The search varies the strain along [0001] under uniaxial stress until the minimum direct gap of Ga2CS (R3m) matches 1.48 eV within 0.01 eV, using AM05 in SIESTA 5.4.2. Only the settings -2, -1, 0, +1 and +2 % are available for this search.

The initial setting is 0 %, and the result is 1.41 eV. Too low so far. Since one run cannot show the direction, the search tries +2 % next, which gives 1.37 eV.

Reversing direction, the search tries -1 %, which yields 1.44 eV. By a linear estimate from the last two runs, the target lies at about -2.7 %. At the nearest setting, -2 %, the result is 1.48 eV. This result is close enough to 1.48 eV, and the search ends after four runs.